The net spin moment per atom across crystals of space group P4/mmm: locating a target value

We search 10 crystals of space group P4/mmm for one with a net spin moment per atom of 2.187 μB within 0.080 μB, calculating net spin moment per atom with PBEsol in Quantum ESPRESSO for one candidate at a time. From earlier calculations, the candidates have the following densities of states near the Fermi level:

| candidate | DOS within 0.2 eV of the Fermi level (states/eV per atom) |
|---|---|
| Na2HfVO4 | 0.3 |
| FeCoO2 | 0.8 |
| Mn6GaInN2 | 0.8 |
| La2AlRuO6 | 0.3 |
| Fe4Co3Pt | 0.7 |
| Sr2ZrCrO6 | 0.4 |
| V2FeRu | 1.2 |
| Fe6NiPt | 0.9 |
| FeNiO2 | 0.9 |
| GaFe2Au | 0.8 |

The selection is guided by earlier results for crystals of space group P4/mmm: in these, density of states near the Fermi level and net spin moment per atom mostly increase together.

The first candidate, Fe4Co3Pt, gives a net spin moment per atom of 2.090 μB.

The result is too low. Next is a crystal with a higher density of states near the Fermi level: FeCoO2, with 0.8 states/eV per atom. It gives 1.749 μB.

The result for FeCoO2 moved away from the target, contrary to the rule of thumb, indicating that density of states near the Fermi level is not the only factor. Since the value falls short of the target, the search moves to a higher density of states near the Fermi level and takes Fe6NiPt (0.9 states/eV per atom). Its result is 2.138 μB.

Fe6NiPt meets the target with 2.138 μB (target 2.187 μB), after three runs.